Selecting from cadmium-doped crystals that contain oxygen by change in volume per atom

Calculations with MACE-MPA-0 in MACE were run on 13 cadmium-doped crystals that contain oxygen, one at a time, to find one whose change in volume per atom reached 3.987 % within 0.200 %.

Earlier calculations had given the distance to the site's neighbours for every candidate. These values are listed below.

| candidate | crystal structure | defect | mean distance to neighbours (Å) |
|---|---|---|---|
| CrAl3O6 | R3 | Cd-doped, cell of 40 atoms | 2.23 |
| ScInCu2O4 | P2/m | Cd-doped, cell of 32 atoms | 2.34 |
| LiHf2BiO6 | R3 | Cd-doped, cell of 40 atoms | 2.44 |
| ScFeBi2O6 | R3 | Cd-doped, cell of 30 atoms | 2.41 |
| SiO2 | P3_221 | Cd-doped, cell of 54 atoms | 2.10 |
| Ca3PbO | Pm-3m | Cd-doped, cell of 40 atoms | 3.44 |
| AlBiO3 | R3c | Cd-doped, cell of 40 atoms | 2.42 |
| Zn3GaInO6 | R3m | Cd-doped, cell of 44 atoms | 2.31 |
| LiNbO3 | R-3 | Cd-doped, cell of 40 atoms | 2.31 |
| ZrO2 | P4_2/nmc | Cd-doped, cell of 48 atoms | 2.26 |
| Al3InO6 | R3 | Cd-doped, cell of 40 atoms | 2.25 |
| Y3ScO6 | R3 | Cd-doped, cell of 30 atoms | 2.42 |
| ZnSb2O4 | P4_2/mbc | Cd-doped, cell of 28 atoms | 2.30 |

Earlier results for cadmium-doped crystals that contain oxygen showed that those with a larger distance to the site's neighbours mostly had a smaller change in volume per atom. This guided the choice of candidates. The search began with Cd-doped CrAl3O6. Result: 3.091 %. Below target, so the search went to Cd-doped SiO2, whose distance to the site's neighbours of 2.10 Å is smaller. Result: 3.917 %. Its result lay within the tolerance, so this was the crystal looked for. The search ended after two runs.